The target is a substitution energy of 2.108 eV, with a tolerance of 0.300 eV, and the candidates are 9 bismuth-doped crystals. Their substitution energy is calculated individually with PBEsol in the unnamed plane-wave code. Earlier calculations provide the distance to the site's neighbours for all candidates. These values are collected below.

```json
[
  {"candidate": "Ca3GeO", "crystal structure": "Imma", "defect": "Bi-doped, cell of 30 atoms", "mean distance to neighbours (Å)": 3.3817},
  {"candidate": "CdSe", "crystal structure": "zinc blende", "defect": "Bi-doped, cell of 32 atoms", "mean distance to neighbours (Å)": 2.8332},
  {"candidate": "ZrHfTi2N4", "crystal structure": "C2/m", "defect": "Bi-doped, cell of 32 atoms", "mean distance to neighbours (Å)": 2.3374},
  {"candidate": "Sn4Pb2Se3S3", "crystal structure": "Pm", "defect": "Bi-doped, cell of 24 atoms", "mean distance to neighbours (Å)": 3.0585},
  {"candidate": "MnHg2S3", "crystal structure": "I-4m2", "defect": "Bi-doped, cell of 24 atoms", "mean distance to neighbours (Å)": 2.7062},
  {"candidate": "ScTaPb2O6", "crystal structure": "Pmm2", "defect": "Bi-doped, cell of 40 atoms", "mean distance to neighbours (Å)": 2.4975},
  {"candidate": "InAgSe2", "crystal structure": "R-3m", "defect": "Bi-doped, cell of 52 atoms", "mean distance to neighbours (Å)": 2.9516},
  {"candidate": "Ag4TeSe5", "crystal structure": "I4/m", "defect": "Bi-doped, cell of 30 atoms", "mean distance to neighbours (Å)": 2.9218},
  {"candidate": "Hf3N4", "crystal structure": "I-43d", "defect": "Bi-doped, cell of 28 atoms", "mean distance to neighbours (Å)": 2.4292}
]
```

Within bismuth-doped crystals, those with a larger distance to the site's neighbours have in earlier results mostly shown a lower substitution energy. The next candidate is chosen with this in mind.

1. For Bi-doped InAgSe2, the first candidate, the calculation gives 1.337 eV.
2. Too low a result calls for a smaller distance to the site's neighbours. The candidate Bi-doped CdSe, at 2.8332 Å, gives 1.968 eV.

This crystal is therefore the one sought, and the search ends.